Using GPAW with PBE, a series of runs for Si7Ge3 (Cm) was made to locate the biaxial strain in the (100) plane that gives an in-plane stress of -2.697 GPa to within 0.400 GPa. At -2, -1, +1 and +2 %, and at no other setting, runs could be performed.

A value of -1.885 GPa is obtained in the first run, at -1 %.

The value obtained so far is too high. Since more stretching needs more tensile stress, the next run uses -2 %, which gives -3.874 GPa.

The settings -2 % and -1 % are neighbours among those available, and the target of -2.697 GPa lies between their results. Neither result is within the tolerance, however. The closer of the two is -1 %, with -1.885 GPa, and a straight line between the two results reaches -2.697 GPa at about -1.4 %.